Search among 12 crystals with the half-Heusler structure for a lattice parameter a of 5.472 Å, within 0.030 Å. Each lattice parameter a is calculated separately, with SevenNet-0 in SevenNet. The table gives the mean atomic mass, known for all candidates.

| candidate | mean atomic mass (u) |
|---|---|
| NaAgO | 49.0 |
| NiPtSi | 94.0 |
| MnPtSb | 123.9 |
| NaLiO | 15.3 |
| CoMoSi | 61.0 |
| ErHgSn | 162.2 |
| AlCuRh | 64.5 |
| NbFeSb | 90.2 |
| AlGaAu | 97.9 |
| TiNiSn | 75.1 |
| NiSiAs | 53.9 |
| KAgO | 54.3 |

Earlier results for crystals with the half-Heusler structure show a trend. Those with a higher mean atomic mass mostly have a larger lattice parameter a. This guides the choice.

The first candidate is ErHgSn. Its lattice parameter a comes out at 6.882 Å. The last result is too high. So a crystal with a lower mean atomic mass is next: NaAgO, with 49.0 u. It gives 5.703 Å. Draw a straight line through the last two results. The target falls at a mean atomic mass of roughly 26.8 u. Next: NaLiO, with 15.3 u. It gives 5.185 Å. Summary of the search. Expected range of the mean atomic mass: 15.3 u to 49.0 u. Untried candidates in that range: none. Closest result: NaAgO, with 5.703 Å. The search ends without finding the wanted crystal.